**The transverse speed of sound across crystals of space group I4/mmm that contain cobalt and how to locate a target value**

We have 11 crystals of space group I4/mmm that contain cobalt and want one with a transverse speed of sound of 2.493 km/s, give or take 0.030 km/s. The transverse speed of sound is calculated with EAM, using LAMMPS 22 Jul 2025, for one crystal at a time.

The table below lists the mean atomic mass of each candidate, which is already known.

```
candidate  mean atomic mass (u)
CoNi8                      58.7
Fe2CoCu                    58.5
Fe2CoPd                    69.3
FeCo4Ni4                   58.5
CoCu3                      62.4
FeCo4                      58.3
Co2NiCu                    60.0
CoAg2                      91.6
FeCo2Ni                    58.1
Co2NiPt                    92.9
Co2NiPt5                  144.0
```

Among crystals of space group I4/mmm that contain cobalt, a higher mean atomic mass has mostly gone with a lower transverse speed of sound in earlier results. This tells us where to look first.

We begin with CoAg2, which gives 2.167 km/s. That is too low, so we turn to a crystal with a lower mean atomic mass: CoCu3, with 62.4 u. It gives 2.499 km/s. This crystal is the one we were looking for, since its result lies within the tolerance of the target.